# Selecting among films with (110) faces by their electron affinity

This page records a search among 14 films with (110) faces for an electron affinity of 2.4 eV (tolerance 0.1 eV). Each candidate was calculated individually with HSE06@PBE as implemented in GPAW. Before these calculations, all structures were relaxed with PBEsol.

Values of the band gap from earlier calculations are available for all candidates and are shown in the table.

| candidate | crystal structure | film | band gap (eV) |
|---|---|---|---|
| GaN(110) | zinc blende | 6.4 Å | 2.820 |
| MgF2(110) | rutile | 6.5 Å | 8.301 |
| ZnSnP2(110) | I-42d | 8.0 Å | 1.317 |
| SrSe(110) | rock salt | 6.6 Å | 2.013 |
| GeSnSeS(110) | Pmc2_1 | 14.6 Å | 1.300 |
| AgCl(110) | rock salt | 9.6 Å | 2.394 |
| CdGeP2(110) | I-42d | 4.0 Å | 1.922 |
| In2Tl3I5(110) | – | 15 Å, In at the surface | 1.428 |
| CdTe(110) | – | 14 Å, Te at the surface | 1.960 |
| RbH(110) | rock salt | 4.2 Å | 3.197 |
| Y2Si2O7(110) | C2/m | 16.1 Å | 5.984 |
| PbTe(110) | rock salt | 4.6 Å | 1.501 |
| SnSeS(110) | Imma | 8.0 Å | 1.473 |
| Lu2Si2O7(110) | C2/m | 15.8 Å | 5.952 |

For films with (110) faces, earlier results indicate that the electron affinity is mostly smaller where the band gap is larger. The choice of candidates follows this tendency. The value obtained for RbH(110), the starting candidate, is 0.8 eV. To raise the result, a candidate with a smaller band gap is needed. GeSnSeS(110), at 1.300 eV, gives 3.7 eV. The last two results define a straight line. It reaches the target at a band gap of about 2.150 eV. Among those left, SrSe(110) is closest, at 2.013 eV, and gives 2.3 eV. The result falls within the tolerance, so this crystal is the one that was looked for, and the search ends after three runs.